Screening crystals of space group P-43m for a given elastic constant C12

Which of 12 crystals of space group P-43m has an elastic constant C12 of 56 GPa, within 1 GPa? The elastic constant C12 is calculated with MACE-MPA-0 in MACE 0.3.16, one candidate at a time.

From earlier calculations, the mean nearest-neighbour distance is known for each candidate. The values are:

```
candidate   mean nearest-neighbour distance (Å)
K4SeS4                                    2.755
Hg3Sb2P4                                  2.673
Mg4VN4                                    2.047
Zn4SeS3                                   2.382
Y3ScNi4Sb4                                2.709
Y2Mg3Bi4                                  3.022
Y2Mg3P4                                   2.648
In4As3N                                   2.404
In4As3P                                   2.631
Zn4TeSe3                                  2.528
Nb2Cd3Bi4                                 2.828
Ge7Sn                                     2.507
```

Earlier results for crystals of space group P-43m show that those with a larger mean nearest-neighbour distance mostly have a lower elastic constant C12. This guides the choice of candidates.

First, K4SeS4 is calculated. Result: 10 GPa.

The result falls short of the target. Next comes Mg4VN4, whose mean nearest-neighbour distance is smaller at 2.047 Å. Result: 67 GPa.

Since the value is above the target, the search moves to a larger mean nearest-neighbour distance. Zn4SeS3, at 2.382 Å, yields 56 GPa.

The crystal meets the criterion, so no further candidate is needed. Total: three runs.